For ZrHfGe2O8 (I-4) I look for the biaxial strain in the (001) plane at which the band gap comes to 4.79 eV, within 0.01 eV, using r2SCAN calculations in GPAW 26.7.0. Keep in mind that the only settings I am able to compute are -3, -2, -1 and 0 %.

To start, I take 0 % and get 4.70 eV. My first run used a setting at one end of the range, and the value came out too low. That leaves settings on one side only, so I try −2 % next, which gives 4.88 eV. From a straight line through the two latest points I estimate about −1.0 %. So I run at −1 %, the nearest setting available, and find 4.80 eV. This is near enough to 4.79 eV, and the search is finished.